### Searching crystals of four elements for a target elastic constant C13

Using PET-OMAD-S in UPET 0.3.1, we calculate the elastic constant C13 of 10 crystals of four elements one after another until one reaches 62.98 GPa within 7.00 GPa.

The table below lists the volume per atom of each candidate from earlier calculations.

| candidate | structure | volume per atom (Å³) |
|---|---|---|
| CsTi2PC | P4mm | 23.8 |
| ZrSi3Ge3C | P3m1 | 19.6 |
| Cd6Te2SeS3 | P3m1 | 28.3 |
| ZrHfNbN3 | P3m1 | 11.2 |
| HfTa2CN2 | P3m1 | 11.0 |
| Sc6AlInN8 | P-42m | 13.8 |
| GaB2SbP2 | P3m1 | 16.3 |
| Al2In3Sb3As2 | R3m | 29.6 |
| CuAuPdSn2 | P3m1 | 18.6 |
| AlGa2In2P5 | R3m | 22.3 |

The choice follows a trend from earlier results for crystals of four elements: those with a larger volume per atom mostly show a lower elastic constant C13. We start with ZrHfNbN3, whose elastic constant C13 comes out at 202.56 GPa. To bring the value down, we select CsTi2PC, whose volume per atom of 23.8 Å³ is larger, and obtain 18.29 GPa. The straight line through the last two results meets the target at a volume per atom of about 20.7 Å³, so ZrSi3Ge3C, with 19.6 Å³, comes next. It gives 59.28 GPa. The result identifies this crystal as the one sought.